At which biaxial strain in the (001) plane does the band gap of ScAlInN3 (I4mm) come to 0.78 eV, within 0.01 eV? We settle this by calculations with PBEsol in VASP. Calculations are available only at the following settings: 0, +0.5, +1 and +1.5 %.

Starting at +1.5 %, the result is 0.86 eV. Starting at the limit of the range, the first run gave too high a value. The remaining settings all lie on one side of it. Of these, +1 % comes next. Its run gives 0.82 eV. A straight line through the last two runs reaches the target at about +0.50 %. The nearest available setting is +0.5 %, which gives 0.78 eV. The result lies within the tolerance of the target value, so no further runs are needed.